## Screening crystals of space group I-42m for a target formation energy

The task is to find, among 12 crystals of space group I-42m, a crystal whose formation energy is −1.1554 eV/atom to within 0.0200 eV/atom. The formation energy is computed with PET-MAD-S 1.6+D3(BJ) in UPET 0.3.1, one crystal after another.

Previous calculations have already given the volume per atom of all candidates, summarised below.

| candidate | volume per atom (Å³) |
|---|---|
| CdCu2GeSe4 | 22.71 |
| AlCd2AgSe4 | 26.17 |
| CdAg2SiTe4 | 31.01 |
| GaInAg2S4 | 22.56 |
| Li2AgPSe4 | 22.53 |
| GaInAu2S4 | 22.19 |
| GaCd2AgS4 | 23.02 |
| AgAu2PSe4 | 24.07 |
| CdCu2SnSe4 | 24.14 |
| AlAgHg2Te4 | 32.47 |
| AlGaIn2Sb4 | 31.49 |
| Li3PS4 | 18.94 |

For crystals of space group I-42m, earlier results suggest a simple rule: a larger volume per atom usually means a higher formation energy. We let this rule steer the search. Starting with Li2AgPSe4, we find a formation energy of −0.6550 eV/atom. That is too high, so the next candidate has a smaller volume per atom: Li3PS4, with 18.94 Å³. It gives −1.1599 eV/atom. This crystal matches the target of −1.1554 eV/atom, and the search ends after two runs.